**Tuning the uniaxial stress of AlGa3Sb4 (P-43m) through the strain along [111] under uniaxial stress**

This section searches for the strain along [111] under uniaxial stress at which AlGa3Sb4 (P-43m) has a uniaxial stress of 1.532 GPa, within 0.200 GPa. The runs use PBE in VASP. At present, the runs are limited to -2.4, -1.2, +1.2 and +2.4 %.

The first run, at -2.4 %, gives -2.084 GPa. The value so far is too low. Since more stretching needs more tensile stress, the next run uses +1.2 %, which gives 0.954 GPa. The last two runs, joined by a straight line, point to about +1.9 %. The nearest setting available is +2.4 %, and it gives 1.947 GPa. The search ends without a match. Results for the neighbouring settings +1.2 % and +2.4 % enclose the target of 1.532 GPa, yet both fall outside the tolerance. Of the two, +2.4 % comes closest, at 1.947 GPa. Linear interpolation places the target at about +1.9 %.